Which of 13 crystals that contain silicon has a Fermi velocity of 13.844 ×10⁵ m/s, within 0.200 ×10⁵ m/s? The Fermi velocity is calculated for one candidate at a time, with rev-vdW-DF2 in CP2K. Structural relaxation was done beforehand, with PBEsol.

Each candidate is listed here with its mean atomic mass, which needs no new calculation.

| candidate | mean atomic mass (u) |
|---|---|
| HfSiCN (R3m) | 58.15 |
| WSiGe (I4mm) | 94.85 |
| CoRuSiGe (P4mm) | 65.18 |
| Ti2SiPb (P-6m2) | 82.75 |
| HfCo2Si (P4/mmm) | 81.11 |
| Ti2SiSn (P-6m2) | 60.63 |
| WSiC2 (R3m) | 58.99 |
| AlSi (Cmmm) | 27.53 |
| Ti2SiC (P-6m2) | 33.96 |
| NbSiC2 (R3m) | 36.25 |
| Ti2SiGe (P-6m2) | 49.11 |
| SnGeSiC (Pmm2) | 57.86 |
| NiSi2 (fluorite) | 38.29 |

Earlier results for crystals that contain silicon show that those with a higher mean atomic mass mostly have a lower Fermi velocity. This guides the choice of candidates. We start with Ti2SiPb, which gives 2.857 ×10⁵ m/s. The value falls short of the target, so the next choice is AlSi, whose mean atomic mass is lower at 27.53 u. Its result is 13.839 ×10⁵ m/s. The result is close enough to 13.844 ×10⁵ m/s, so this crystal is the one the search was looking for.